# Finding the biaxial strain in the (0001) plane that gives Ga4TeSe2S (P3m1) a target minimum direct gap

For Ga4TeSe2S (P3m1), the minimum direct gap should come to 0.558 eV, within 0.005 eV. Calculations with PBE+D3(BJ) in GPAW 26.7.0 determine the biaxial strain in the (0001) plane needed. Calculations are available only at the following settings: -3.6, -2.4, -1.2 and 0 %.

We start at 0 % and obtain 0.618 eV. Starting at an extreme setting gave a value above the target. The remaining candidates therefore all lie on one side, and -1.2 % is tried next. The result is 0.590 eV. The last two runs, joined by a straight line, point to about -2.6 %. The run at -2.4 %, the nearest setting, gives 0.561 eV. Here the result meets the tolerance, and the search ends.